The goal is an in-plane stress of 4.06 GPa for AlBPN (P3m1), within 0.80 GPa. We look for the biaxial strain in the (0001) plane that gives it. The runs use PET-OMat-S in UPET 0.3.1. Nothing between the listed points is computed. The available settings are -2, -1, +1 and +2 %.

First try: -2 %. That gives -8.40 GPa.

Right now we are too low. From physics, more stretching needs more tensile stress. So the next run should use +1 %. That run gives 3.83 GPa. This meets the target 4.06 GPa within the tolerance. No more runs are needed.